Locating a desired effective hole mass among sheets that contain sulfur

Which of 8 sheets that contain sulfur has an effective hole mass of 0.77 mₑ, within 0.02 mₑ? Candidates were calculated one after another with PBE+D3(BJ) in the unnamed plane-wave code. As a starting point, the following table gives the band gap of each candidate from earlier calculations.

| candidate | form | band gap (eV) |
|---|---|---|
| LuBiS2O | 2 layers | 0.59 |
| SiSeS | 2 layers | 0.43 |
| PtSnS4 | 3 layers | 1.06 |
| Mo3TeSeS4 | 2 layers | 0.98 |
| Hg3AsSe3SI | single layer | 1.80 |
| Sb4Se3S3 | 2 layers | 0.33 |
| W4S3O5 | 2 layers | 0.93 |
| InBi2SbTe4S2 | 3 layers | 0.40 |

The choice of the next candidate was based on earlier results for sheets that contain sulfur, in which a larger band gap mostly accompanies a larger effective hole mass.

1. Starting with PtSnS4, we obtain an effective hole mass of 0.90 mₑ.
2. With the value above the target, we turned to W4S3O5, whose band gap is smaller at 0.93 eV, giving 0.76 mₑ.

This crystal is therefore the one sought, and the search ended after two runs.